CdTe (zinc blende): finding the share of Te replaced by Se that gives a chosen lattice parameter a

The task is to find the share of Te replaced by Se that gives CdTe (zinc blende) a lattice parameter a of 6.46 Å, to within 0.02 Å. The lattice parameter a is calculated with r2SCAN in VASP. The available runs are limited to 0, 25, 50, 75 and 100 %.

We begin at 0 %. The result is 6.56 Å. With the first run at the edge of the range and its value too high, one side of the range is closed. The next run is at 50 %. Its value is 6.35 Å. A linear estimate from the last two runs puts the target near 24 %. We run at 25 %, the closest available setting, and obtain 6.45 Å. With this result the target is met within the tolerance. In total the search took three runs.